Our aim is a density of 6.753 g/cm³ for Sr2HfNbO6 (P4/mmm), within 0.020 g/cm³, by choosing the pressure. We find the right setting through r2SCAN calculations done with the unnamed code. The settings open to us are limited to 0, 3, 6 and 9 GPa, so only these can be considered.

At 0 GPa, the first calculation yields 6.640 g/cm³.

The result is too low. Physics helps with the next choice here: pressure raises the density. Following this, we move to 3 GPa, which gives 6.747 g/cm³. The result is within the tolerance of the target value, so no further runs are needed. In total the search took two runs.